Out of 11 crystals that contain hafnium, we want the one with a formation energy of −0.4036 eV/atom, give or take 0.1000 eV/atom. Each candidate gets its own PBEsol run in SIESTA. We already know the volume per atom of each candidate from earlier calculations. Here they are.

\begin{tabular}{lrr}
\hline
candidate & structure & volume per atom (Å³) \\
\hline
Ca3Hf3Sn2C2 & P-4m2 & 20.19 \\
HfSnO4 & Cmmm & 12.52 \\
HfTaSi & P3\_212 & 17.29 \\
SrHfO3 & I4/mcm & 13.45 \\
ZrHf2SnO8 & Pm & 11.20 \\
HfWO4 & P2/c & 11.56 \\
YHfN2 & P4/mmm & 12.68 \\
HfTi2CN2 & C2/c & 10.37 \\
Hf2Zn & I4/mmm & 18.85 \\
Zr3Hf2C5 & R-3m & 12.57 \\
Hf3TaC4 & Pm-3m & 11.85 \\
\hline
\end{tabular}

In crystals that contain hafnium, earlier results link the two. A larger volume per atom mostly means a higher formation energy. We let that steer the choice.

Start with Zr3Hf2C5. It comes out at −1.0183 eV/atom. The value is too low, so we move to a larger volume per atom. We take SrHfO3 (13.45 Å³) and get −3.6048 eV/atom. With SrHfO3 we drifted away from the target. So there's more to it than the volume per atom. Let's continue. A larger volume per atom is sought next because the value is too low, and Ca3Hf3Sn2C2, with a volume per atom of 20.19 Å³, gives −0.4212 eV/atom. So this is the crystal we were looking for.